# Screening crystals that contain zinc for a target formation energy

This entry searches 10 crystals that contain zinc for one with a formation energy of -2.219 eV/atom, within 0.090 eV/atom. Each candidate is calculated in turn with r2SCAN in VASP 6.6.1. To guide the choice, the mean atomic mass is known for all candidates:

```
candidate,mean atomic mass (u)
Y4Zn2CuIr (R-3m),92.8
Mg3Zn2Cd3S8 (C2/m),49.8
MgZnO2 (I4_1/amd),30.4
MgZnCu6 (P4/mmm),58.9
Rb2ZnCoCl6 (P-3m1),50.8
TiZnCu2Se2S2 (Aem2),57.8
Zn2CuAg (P4/mmm),75.5
LaZn3O4 (P-43m),49.9
MgZn5Se3S3 (P3m1),57.0
Mg4ZnCd2O7 (Cm),35.7
```

The choice here is guided by earlier results for crystals that contain zinc, where a higher mean atomic mass has mostly come with a higher formation energy. Starting with Y4Zn2CuIr, the calculation gives -0.524 eV/atom. Since the result is above the target, a crystal with a lower mean atomic mass comes next. MgZn5Se3S3, at 57.0 u, gives -1.012 eV/atom. That is too high, so the next candidate has a lower mean atomic mass: MgZnO2, with 30.4 u. It gives -2.304 eV/atom. This is the crystal that was being looked for, so the search ends here.